A value of the biaxial strain in the (001) plane is sought for which HfSi4GeN8 (Pm) has an in-plane stress of 8.067 GPa, within 0.800 GPa. The in-plane stress is calculated with PBEsol using the unnamed code. Only the settings -2.4, -1.2, +1.2 and +2.4 % can be used for runs.

A first calculation is made at +1.2 %, with the result 4.016 GPa. So far the value is too low. It is known that more stretching needs more tensile stress, and the search is therefore moved to +2.4 %, where 7.798 GPa results. With this result inside the tolerance, the search is complete after two runs.